## Adjusting share of Ti replaced by Hf to reach a specified formation energy in ZrTi3O8 (C222)

Target: a formation energy of −3.66 eV/atom (tolerance 0.02 eV/atom) for ZrTi3O8 (C222), to be reached by adjusting the share of Ti replaced by Hf. Method MACE-MPA-0, code MACE. No settings other than 0, 33.3, 66.7 and 100 % can be run.

The first run, at 33.3 %, gives −3.39 eV/atom. Since one run cannot show the direction, and the value is above the target, the next run is at 0 %. It yields −3.27 eV/atom.

That moved away from the target. The next run is on the other side, at 100 %, and gives −3.67 eV/atom. This is within the tolerance, and the search ends after three runs.